The effective hole mass is calculated with r2SCAN in VASP for one candidate at a time, until one of 9 crystals that contain zinc gives 0.33 mₑ within 0.03 mₑ. From previous calculations, the minimum direct gap is available for each candidate. These values are given below.

| candidate | minimum direct gap (eV) |
|---|---|
| Mg3Zn3TeS5 (P3m1) | 0.992 |
| Zn3Sn2O5 (Imm2) | 2.314 |
| Zn4Te2SeS (Cm) | 1.380 |
| ZnGeO3 (R-3) | 3.280 |
| ZnGeN2 (R-3m) | 1.544 |
| Zn3CdSeS3 (P3m1) | 1.976 |
| Zn3CdO4 (P-4m2) | 0.640 |
| Zn5Se2S3 (I-4m2) | 2.245 |
| Zn8Te7Se (Pmm2) | 1.534 |

For crystals that contain zinc, earlier calculations indicate that the effective hole mass is mostly larger where the minimum direct gap is larger. Candidates are selected with this in mind.

The first candidate is ZnGeO3, with an effective hole mass of 2.12 mₑ. This is too high, so a crystal with a smaller minimum direct gap is taken next: Mg3Zn3TeS5, with 0.992 eV. It gives 0.33 mₑ. This crystal is therefore the one that was sought, and the search ends.